The task is to find, among 9 crystals of space group Fm-3m, a crystal with a mean nearest-neighbour distance of 3.8026 Å, to within 0.0500 Å, calculating one candidate at a time with PBE+D3(BJ) in CP2K.

To guide the choice, this is the mean atomic mass of every candidate, already known:

```
candidate	mean atomic mass (u)
K3Sb	59.8
Cs2CdPbBr6	106.5
In3Bi	138.4
Rb3Sb	94.5
Rb2GeF6	39.7
Li3Sb	35.6
Cs3Sb	130.1
Cs2NaAlCl6	52.8
Na3Sb	47.7
```

So, going by earlier results for crystals of space group Fm-3m, a higher mean atomic mass mostly means a larger mean nearest-neighbour distance, and that is how the candidate is chosen.

Beginning with Cs3Sb, we get a mean nearest-neighbour distance of 3.9838 Å. The result is too high, so a crystal with a lower mean atomic mass comes next: Rb3Sb, with a mean atomic mass of 94.5 u. It gives 3.8056 Å. This is the one we wanted, and the search ends after two runs.